For NiSe (NiAs type), the mean nearest-neighbour distance should be 2.455 Å, within 0.002 Å. Which biaxial strain in the (0001) plane gives this? PBEsol calculations in GPAW are used to find out. The choice of setting is limited to -2, -1, 0, +1 and +2 %.

Start at 0 %. The result is 2.465 Å.
At this point the value is too high. The next setting follows from a known fact: stretching a crystal usually moves its atoms apart. So we take -2 %. This gives 2.444 Å.
From the last two runs, a straight line puts the target at about -1.0 %. The nearest setting is -1 %. There we get 2.454 Å.
This is within the tolerance. The search ends.